# Crystals that contain ruthenium: looking for a chosen density of states near the Fermi level

We look for a crystal with a density of states near the Fermi level of 0.85 states/eV per atom, give or take 0.02 states/eV per atom, among 10 crystals that contain ruthenium. The density of states near the Fermi level is computed for one candidate after another, with MS2 in VASP. The crystal structures used here had been relaxed beforehand with r2SCAN.

Below is the mean atomic mass for all candidates, known before the search starts.

```
candidate	structure	mean atomic mass (u)
TiTaNb2Ru4	Amm2	102.36
Al4CuRu	P4/mmm	45.42
TiAl6Ru3	Amm2	51.30
Sr2HfRuO6	C2/m	55.08
TaCoIrRu	Pmmm	133.29
Ru3SiGe4	P3m1	77.73
TiTa2Nb2Ru5	P4/mmm	110.09
Ti2CoRuSb2	R3m	83.21
Rh2Ru	Immm	102.30
Cu4Ru	R-3m	71.05
```

For crystals that contain ruthenium, earlier calculations suggest that the mean atomic mass and the density of states near the Fermi level tend to rise together: a higher mean atomic mass mostly means a higher density of states near the Fermi level. That guides which candidate to try. First up is TiAl6Ru3, with a density of states near the Fermi level of 0.37 states/eV per atom. Too low a value calls for a higher mean atomic mass. The candidate TiTa2Nb2Ru5, with 110.09 u, is calculated next and gives 0.86 states/eV per atom. That matches the target of 0.85 states/eV per atom, and the search ends after two runs.